For La2ScAlO6 (P4/mmm), which pressure brings the lattice parameter c to 7.581 Å, give or take 0.010 Å? We find out by running PBE in Quantum ESPRESSO. Keep in mind that the runs are limited to 0, 5, 10 and 20 GPa.

The first run, at 0 GPa, gives 7.812 Å.

We are too high at the moment. Recall that pressure usually shortens the lattice parameters. Following that, we try 5 GPa next, which gives 7.743 Å.

A straight line through the last two runs reaches the target at about 16.7 GPa. The nearest available setting is 20 GPa, and it gives 7.575 Å.

That is within the tolerance, so the search ends here after three runs.